The aim is to find, among 12 crystals that contain oxygen, one whose band gap comes to 6.2 eV, within 0.2 eV. I ran r2SCAN in the unnamed plane-wave code for one candidate at a time. The table below gives the known mean atomic mass of every candidate.

| candidate | structure | mean atomic mass (u) |
|---|---|---|
| Ag3O | P-31m | 84.9 |
| LaRuAsO | P4/nmm | 82.7 |
| TiSi3O8 | Cm | 21.7 |
| MgZn7O8 | P3m1 | 38.1 |
| Al3O2 | P-3m1 | 22.6 |
| Ag2O3 | Fdd2 | 52.7 |
| ScAlMgO4 | R3m | 22.9 |
| CuCrO2 | R-3m | 36.9 |
| SiO2 | Im-3m | 20.0 |
| SnO2 | Cmm2 | 50.2 |
| SiO2 | I4_122 | 20.0 |
| SiO2 | I-43m | 20.0 |

For crystals that contain oxygen, the earlier data suggest a pattern: the mean atomic mass and the band gap mostly move in opposite directions. So when I needed a smaller band gap, I looked at candidates with a higher mean atomic mass.

For the first candidate, Ag2O3, I obtained 0.7 eV. Since the result was too low, the next candidate needed a lower mean atomic mass. I chose SiO2 (Im-3m), with 20.0 u, and got 6.2 eV. Since this result is within the tolerance, I stopped here. This is the crystal the search was for.